**Density of Zr3HfS8 (P-42m) as a function of pressure**

Calculations with tblite at the GFN1-xTB level are used to find the pressure at which Zr3HfS8 (P-42m) has a density of 4.845 g/cm³ ± 0.020 g/cm³. No runs are provided outside the set 0, 1.5, 3 and 6 GPa.

Starting value: 4.920 g/cm³ at 3 GPa.
Value so far: too high. Physically, pressure raises the density. The search therefore moves to 0 GPa, with the result 4.663 g/cm³.
From the last two points, a straight line predicts the target at about 2.1 GPa. Running at 1.5 GPa, the nearest available value, gives 4.834 g/cm³.
That lies within the tolerance, so no further runs are made.